Objective: a lattice parameter a of 3.3273 Å ± 0.0020 Å for Zr3Hf3Al6C10 (P3m1), reached by adjusting the pressure. Method: PET-OMat-S, run in UPET 0.3.1. The search is confined to 0, 2.5, 5 and 10 GPa, since runs are possible at these settings only.

A first run at 0 GPa gives a value of 3.3401 Å. Status: the value is too high. It is known that pressure usually shortens the lattice parameters. Setting 5 GPa lies on the side this indicates, and its result is 3.3150 Å. The last two runs, joined by a straight line, point to roughly 2.5 GPa. Run at 2.5 GPa: 3.3273 Å. This is within tolerance of the target, and the search ends.